This search looks among 8 crystals of space group I-42m that contain oxygen for one whose band gap is 3.9 eV within 0.2 eV, calculating candidates one by one with WC in GPAW. The calculations start from structures that had already been relaxed with PBEsol. Each candidate's mean atomic mass, already known, appears in the table below.

<table>
<tr><th>candidate</th><th>mean atomic mass (u)</th></tr>
<tr><td>GeSn3O8</td><td>46.40</td></tr>
<tr><td>Li3PO4</td><td>14.47</td></tr>
<tr><td>LaYAl2O6</td><td>37.78</td></tr>
<tr><td>Ta3GeO8</td><td>61.96</td></tr>
<tr><td>BaSrTa2N2O4</td><td>67.89</td></tr>
<tr><td>NaLaTi2O6</td><td>35.36</td></tr>
<tr><td>Li3BiO4</td><td>36.72</td></tr>
<tr><td>Li3NbO4</td><td>22.22</td></tr>
</table>

Earlier results for crystals of space group I-42m that contain oxygen show that those with a higher mean atomic mass mostly have a smaller band gap, and this guided the choice of candidates. The search starts with Li3BiO4, for which the band gap is 1.4 eV. The value falls short of the target, so the next candidate has a lower mean atomic mass. This is Li3NbO4, with 22.22 u, and it gives 5.3 eV. To bring the result down, we choose a crystal with a higher mean atomic mass, NaLaTi2O6 at 35.36 u, which gives 2.1 eV. Taken together, the results so far and the rule that guided the search place the wanted crystal at a mean atomic mass between 22.22 u and 35.36 u, yet none of the candidates still untried falls in that interval. The closest result came from Li3NbO4, at 5.3 eV, and the search ends here after three runs.